The question is this. At which strain along [100] under uniaxial stress does the transverse strain of MgZnO2 (Pmc2_1) reach 0.33 %, within 0.07 %? We answer it with calculations using PET-OMat-S+D3(BJ) in UPET. Runs can only be made at -2, -1, +1 and +2 %.

At +1 %, the starting point, the value comes out as -0.36 %.

Here the result is too low. Since a crystal that is stretched in one direction usually shrinks across it, we can tell where to look rather than guess. The next run uses -1 %, and it yields 0.35 %.

That is close enough to 0.33 %, and we can stop here.

An interpolation between the runs puts the exact value of 0.33 % at about -0.94 %.